### Adjusting the pressure to obtain a chosen density for Nb2W2Mo3 (R3m)

At which pressure does the density of Nb2W2Mo3 (R3m) come to 12.599 g/cm³, within 0.050 g/cm³? This is determined here by calculations with PBEsol, carried out in VASP 6.6.1. Runs can be performed at 0, 5, 10 and 20 GPa, and at no settings in between.

The first run, at 5 GPa, gives 12.391 g/cm³.
At this point the result is too low. It is known that pressure raises the density. This points the search toward 20 GPa, where the value is 13.062 g/cm³.
According to a straight line through the previous two runs, the target lies at about 9.6 GPa. At 10 GPa, the setting closest to this, the calculation gives 12.625 g/cm³.
Since this falls within the tolerance, the search is finished.